Search of sheets that contain magnesium for a given energy above the bulk

Which of 8 sheets that contain magnesium has an energy above the bulk of 0.198 J/m², within 0.010 J/m²? Candidates are calculated one by one with PBE+D3(BJ) in the unnamed plane-wave code.

Mean nearest-neighbour distance of the candidates, from earlier calculations:

```
candidate	form	mean nearest-neighbour distance (Å)
MgSn2O3	2 layers	2.11
MgAu2SiS4	2 layers	2.23
MgCl2	2 layers	2.51
MgCdCl4	2 layers	2.54
MgSn3O4	2 layers	2.11
MgSbSe3	single layer	2.56
MgTiP2S6	single layer	2.16
MgSn5O6	single layer	2.13
```

Earlier results for sheets that contain magnesium show that a larger mean nearest-neighbour distance mostly comes with a lower energy above the bulk. This guides the choice of candidate. The first crystal calculated is MgTiP2S6, with an energy above the bulk of 0.343 J/m². This is too high, so a crystal with a larger mean nearest-neighbour distance comes next: MgAu2SiS4, whose mean nearest-neighbour distance is 2.23 Å. It gives 0.477 J/m². MgAu2SiS4 goes the wrong way. Mean nearest-neighbour distance alone does not decide the outcome. Result too high. Next candidate MgCl2, mean nearest-neighbour distance 2.51 Å, larger than before. Result 0.202 J/m². Target met. This crystal ends the search after three runs.